The strain along [001] under uniaxial stress at which W5Si3 (I4/mcm) reaches a target mean nearest-neighbour distance

At which strain along [001] under uniaxial stress does the mean nearest-neighbour distance of W5Si3 (I4/mcm) come to 2.5061 Å? We accept results within 0.0007 Å. The calculations use PBEsol in GPAW. Only the following settings are possible for the runs: -1, 0, +1 and +2 %.

The first run is at 0 %. It gives 2.5105 Å.

The value so far is too high. We know that stretching a crystal usually moves its atoms apart. So the next run used -1 %. It gave 2.5062 Å. This is within the tolerance, and the search is finished.